### Protocol: finding a chosen ionisation energy within a set of films that contain lithium

This experiment searches 13 films that contain lithium for an ionisation energy of 5.26 eV, allowing 0.10 eV either way. Each candidate is calculated separately with PBE, using GPAW 26.7.0. The geometries come from a prior relaxation with PBEsol, a method other than the one used for the properties. For each candidate, the table lists the band gap obtained in earlier calculations.

| candidate | crystal structure | film | band gap (eV) |
|---|---|---|---|
| LiInO2(001) | I4_1/amd | 9.3 Å | 1.15 |
| LiZnPS4(100) | I-4 | 14.3 Å | 2.62 |
| LiAgTe(110) | half-Heusler | 11.5 Å | 1.15 |
| Li2AgCl3(010) | Immm | 13.1 Å | 2.83 |
| Li3Sb(110) | Fm-3m | 6.9 Å | 0.63 |
| Li3N(10-10) | P6/mmm | 15.6 Å | 0.91 |
| Li2BrCl(11-20) | P3m1 | 4.0 Å | 5.54 |
| Li2CO3(001) | C2/c | 8.4 Å | 5.06 |
| BaLiGaP2(100) | I-4m2 | 4.0 Å | 0.96 |
| LiAgCl2(11-20) | R-3m | 5.6 Å | 2.25 |
| Li2MnO2(0001) | P-3m1 | 15.7 Å | 0.22 |
| LiScTe2(11-20) | R3m | 4.6 Å | 1.70 |
| LiScS2(11-20) | P-6m2 | 4.3 Å | 2.04 |

For films that contain lithium, earlier results suggest that the band gap and the ionisation energy mostly rise together. Candidates with a larger band gap are therefore expected to have a higher ionisation energy.

Candidate 1 is Li2BrCl(11-20), giving 7.46 eV.

The value is too high, so the search turns to a smaller band gap: LiZnPS4(100), at 2.62 eV, gives 6.06 eV.

Assuming a linear relation through the last two results, the target corresponds to a band gap of about 0.95 eV. The remaining candidate closest to this is BaLiGaP2(100), with a band gap of 0.96 eV, and it yields 3.54 eV.

Joining the last two results by a straight line gives a band gap of roughly 2.09 eV for the target. The nearest candidate left is LiScS2(11-20) (2.04 eV), and it gives 5.54 eV.

From the last two points, a straight line suggests a band gap of about 1.89 eV. Among those left, LiScTe2(11-20) is closest at 1.70 eV. Its result is 5.48 eV.

The result lies above the target, which points to a smaller band gap. The next candidate is LiInO2(001), with 1.15 eV, and it gives 5.21 eV.

That is within the tolerance, so this is the crystal the search was meant to find.